We look for the strain along [001] under uniaxial stress that gives MgO (rock salt) a volume per atom of 9.38 Å³, within 0.01 Å³. Each run is a PBEsol calculation in GPAW. Pick the setting from this list: -1, 0, +1 and +2 %. Other values cannot be run.

Run 1 is at −1 %. We get 9.33 Å³.

With 0 % we get 9.38 Å³. We chose this setting because the last value was too low and stretching a crystal usually gives it more volume.

The result is within the tolerance. The search is done.